**Tuning of MoSe2 (P6_3/mmc) toward a target strain normal to the plane by means of the biaxial strain in the (11-20) plane**

Runs at different values of the biaxial strain in the (11-20) plane were performed with LDA in SIESTA in order to bring the strain normal to the plane of MoSe2 (P6_3/mmc) to 0.5 %, within 0.1 %. Runs are possible at -3, -1.5, +1.5 and +3 % only, and no other settings were considered.

The first calculation, at +3 %, gives −0.8 %.
The last value was found to be too low. This points to the side of +1.5 %, because a crystal that is stretched in a plane usually gets thinner across it, and a value of −0.4 % was obtained with that setting.
Assuming a linear dependence between the last two points, the target would be reached at about −1.9 %. At −1.5 %, the nearest setting available, 0.5 % is obtained.
The result therefore agrees with the target of 0.5 % within the tolerance, so no further runs were made. In total, three runs were required.